# Selection of crystals of three elements by formation energy

The question was which of 11 crystals of three elements had a formation energy of -1.63 eV/atom, within 0.08 eV/atom. The formation energy was calculated for one candidate at a time with LDA in ABINIT 10.8.3.

The following table lists the volume per atom of every candidate, as obtained in earlier calculations.

| candidate | structure | volume per atom (Å³) |
|---|---|---|
| Hf2TiN3 | P-3m1 | 10.40 |
| In3SbAs2 | I-4m2 | 29.30 |
| Sc3PbB | Pm-3m | 19.17 |
| TiSiO4 | F-43m | 20.01 |
| BaSrAl8 | Cmmm | 21.70 |
| AlInP2 | R3m | 22.22 |
| HfAlAu2 | Heusler | 16.92 |
| TaVN2 | P-6m2 | 9.34 |
| SrCu2O2 | I4_1/amd | 13.69 |
| AlGa5N6 | P3m1 | 10.89 |
| ZrVC2 | P4/mmm | 10.62 |

Among crystals of three elements, a larger volume per atom had mostly gone with a higher formation energy in earlier results. The choice was guided by this.

For the first candidate, Sc3PbB, the result was -0.58 eV/atom. To bring the value down, AlGa5N6 was calculated next, its volume per atom being 10.89 Å³ and thus smaller. The result was -0.98 eV/atom. The value lay above the target, so TaVN2, with a smaller volume per atom (9.34 Å³), followed. It gave -1.58 eV/atom. This crystal matched the target of -1.63 eV/atom, and the search was ended after three runs.